Selecting among crystals that contain calcium by their formation energy

Using MACE-MPA-0 in MACE 0.3.16, we went through 12 crystals that contain calcium one candidate at a time, looking for one with a formation energy of −0.50 eV/atom, within 0.10 eV/atom. Earlier calculations give the mean nearest-neighbour distance for every candidate, as summarised in the following table.

\begin{tabular}{lr}
\hline
candidate & mean nearest-neighbour distance (Å) \\
\hline
CaMg4Sc (F-43m) & 3.18 \\
Ca2HfNbO6 (P4/mmm) & 2.19 \\
BaCaZr2O6 (Fm-3m) & 2.28 \\
Ba2CaPbO (P4/mmm) & 2.86 \\
CaGe2Sn2 (P-3m1) & 2.88 \\
SrCaO2 (P-6m2) & 2.50 \\
CaCu5 (P6/mmm) & 2.59 \\
CaSn2PbO6 (P4/mmm) & 2.20 \\
Ba2Ca2CdPd3O8 (P4/mmm) & 2.18 \\
Ca12SiSn3O4 (Im-3m) & 2.62 \\
CaZrBi2 (R-3m) & 3.08 \\
SrCaRu2O6 (Amm2) & 2.11 \\
\hline
\end{tabular}

Among crystals that contain calcium, a larger mean nearest-neighbour distance has mostly gone together with a higher formation energy in earlier results. This trend guides which candidate we try next.

The search starts with CaMg4Sc, which gives −0.01 eV/atom. To bring the result down, we pick a crystal with a smaller mean nearest-neighbour distance, namely CaZrBi2 (3.08 Å), and obtain −0.56 eV/atom. This is close enough to −0.50 eV/atom to satisfy the tolerance, and we take this crystal as the result.